For La2LuY3O9 (P3m1), we seek the strain along [0001] under uniaxial stress giving a density of 6.63 g/cm³, with a tolerance of 0.01 g/cm³, from SevenNet-0 calculations carried out in SevenNet. Calculations are available only at -3.6, -2.4, -1.2 and 0 %.

At 0 %, the first calculation yields 6.56 g/cm³. The value so far is too low. Since stretching a crystal usually lowers its density, the next run used -2.4 %, which gave 6.63 g/cm³. The result meets the target of 6.63 g/cm³ within the tolerance, ending the search after two runs.